Here the goal is a transverse strain of -0.8 % for SiGe2Sn (P3m1), within 0.1 %, and the setting to vary is strain along [11-20] under uniaxial stress. All runs use GFN1-xTB in tblite. Keep in mind that calculations could only be done for -2.4, -1.2, +1.2 and +2.4 %.

The first run, at +1.2 %, gives -0.4 %.

So far the result is too high, and a crystal that is stretched in one direction usually shrinks across it. That points to +2.4 %, and running it gave -0.8 %.

With that, the target is met within tolerance and no further runs are needed.